Among 12 crystals that contain lutetium, we seek a crystal whose band gap equals 3.08 eV to within 0.20 eV. Candidates are calculated one after the other with LAK, using VASP. Structural relaxation preceded the calculations and was carried out with PBE.

For all candidates the mean atomic mass is available in advance. It is listed below.

\begin{tabular}{lr}
\hline
candidate & mean atomic mass (u) \\
\hline
LuAlN2 (I4\_1/amd) & 57.5 \\
LuAlO3 (R3c) & 50.0 \\
LuZrNbAl (Pmm2) & 96.5 \\
Lu4Sb2O (I4/mmm) & 137.1 \\
Lu6InAu (Pm-3) & 170.2 \\
La2LuYO6 (Cm) & 63.8 \\
Lu2TaNbO8 (C2) & 62.6 \\
La2LuAlO6 (P4/mmm) & 57.6 \\
LaLuO3 (P3m1) & 72.4 \\
Lu2Zn4CoPb4 (Pmm2) & 136.3 \\
Lu2Zr3Al3 (Amm2) & 88.1 \\
LaLuAl2O6 (P4/mmm) & 46.4 \\
\hline
\end{tabular}

In earlier results for crystals that contain lutetium, the mean atomic mass and the band gap mostly move in opposite directions, a higher mean atomic mass corresponding to a smaller band gap. This trend directs the search.

The search begins with Lu2Zn4CoPb4. Its band gap is 0.00 eV.

The result falls short of the target. The next candidate is therefore Lu2Zr3Al3, whose mean atomic mass is lower at 88.1 u. Its result is 0.00 eV.

This is too low, so a crystal with a lower mean atomic mass is taken next: LuAlO3, with a mean atomic mass of 50.0 u. It gives 6.10 eV.

A linear estimate from the last two results puts the target near a mean atomic mass of 68.9 u. The closest remaining candidate is LaLuO3, with 72.4 u, which yields 4.76 eV.

The four runs made did not yield the wanted crystal. Its mean atomic mass is expected to lie between 72.4 u and 88.1 u, an estimate based on the results so far and on the rule that directed the search. Every untried candidate lies outside this interval. The closest value obtained was 4.76 eV, for LaLuO3.